## A crystal with the wanted minimum direct gap among single layers that contain bromine

We search 10 single layers that contain bromine for one with a minimum direct gap of 2.72 eV, give or take 0.09 eV, running PBE+D3(BJ) in VASP for one candidate at a time. For each candidate, the mean nearest-neighbour distance is already known from earlier calculations. The table collects these values.

```
candidate     mean nearest-neighbour distance (Å)
BiBr3                                      2.8898
GaAgBr4                                    2.5971
ZrHf2TiBr4N4                               2.2729
Hf2IBrN2                                   2.4156
Mg4I5Br3                                   2.7824
Re3Te2Se2Br                                2.5698
LiBiBr4                                    2.7902
MoAsBr                                     2.5844
SnIBr                                      3.0696
In2BrClO2                                  2.3104
```

For single layers that contain bromine, earlier results link a larger mean nearest-neighbour distance to a larger minimum direct gap in most cases. That guides which candidate comes next.

First candidate: Re3Te2Se2Br. Its minimum direct gap comes out at 0.90 eV. Too low. We pick SnIBr with a larger mean nearest-neighbour distance of 3.0696 Å and obtain 2.67 eV. That settles it. This crystal is the one sought, found after two runs.